# Among crystals that contain rhenium, a crystal with the right density

Among 14 crystals that contain rhenium, the search looks for one whose density comes to 11.04 g/cm³, give or take 0.50 g/cm³, calculating candidates one by one with PET-OMAD-S in UPET.

For every candidate, the mean atomic mass is known in advance and given in the following table.

```
candidate  structure  mean atomic mass (u)
Re3Bi2S3       P-62m                134.10
LaRe3Si2      P6/mmm                125.62
NbReP2          Pmm2                 85.27
Re3Mo          P-6m2                163.65
ReWO6         P4/mmm                 58.26
TiVRe           Imma                 95.01
ReMoO6        P6/mmm                 47.27
TiNb2Re         P2/m                104.97
ReW2TeO12       Pmmm                 54.59
ReW6Mo          P2/m                173.15
Ti4FeRe3       Im-3m                100.74
ScNb3Re2        Imm2                116.02
TiTaRe2         P2/m                150.31
ReB2        P6_3/mmc                 69.28
```

Earlier results for crystals that contain rhenium offer a useful guide: among them, a higher mean atomic mass mostly goes with a higher density. That pattern shapes the choice of which candidate to try. First in line is Re3Bi2S3, with a calculated density of 11.70 g/cm³. The value lies above the target. A lower mean atomic mass is needed, and LaRe3Si2, with 125.62 u, gives 12.32 g/cm³. Against expectation, LaRe3Si2 takes the value away from the target. The mean atomic mass alone cannot decide the matter, and the search goes on. Being too high, the result points towards a lower mean atomic mass, so ScNb3Re2 is tried next. Its mean atomic mass is 116.02 u, and it yields 10.91 g/cm³. The result sits close enough to the target to settle the matter, and the search ends with this crystal after three runs.